The aim is to establish the pressure for which the minimum direct gap of Rb6BiAs (P4/mmm) lies within 0.05 eV of 1.20 eV. To this end, runs at several settings were made with r2SCAN+D4+SOC in the unnamed code. Structural relaxation preceded these calculations and was carried out with PBE. It should be understood that results can be obtained solely at 0, 1.5, 3, 4.5 and 6 GPa.

A first calculation at 0 GPa yields 0.19 eV. The first run used a setting at one end of the available range, and its result was too low. Only settings on one side therefore remain, and the next run uses 3 GPa, which gives 0.76 eV. A linear estimate from the last two results places the target near 5.3 GPa. The run is therefore made at 6 GPa, the closest setting available, and yields 1.19 eV. It agrees with the target of 1.20 eV within the tolerance, which concludes the search.